This section finds the biaxial strain in the (001) plane at which the minimum direct gap of In6PtGe2O9 (Fm-3m) comes to 1.582 eV, within 0.008 eV, using calculations with PBE in Quantum ESPRESSO 7.5. Calculations are available only at 0, +0.5, +1 and +1.5 %.

Starting at +1.5 %, the result is 1.477 eV.

The search began at the end of the range of settings, where the result came out too low. This leaves settings on one side only. With +1 % the calculation gives 1.522 eV.

A linear estimate from the two latest runs gives about +0.33 %. Running at +0.5 %, the closest available setting, yields 1.562 eV.

The value came closer but not close enough, so the search continues further, at 0 %. It gives 1.600 eV.

The settings 0 % and +0.5 % are neighbours, and the target of 1.582 eV lies between their results, yet neither result falls within the tolerance. The closer of the two is 0 %, with 1.600 eV. A straight line between the two results would reach the target at about +0.24 %.

The table below lists all of these runs in the order in which they were made.

| strain (%) | minimum direct gap (eV) |
|---|---|
| 1.5 | 1.477 |
| 1 | 1.522 |
| 0.5 | 1.562 |
| 0 | 1.600 |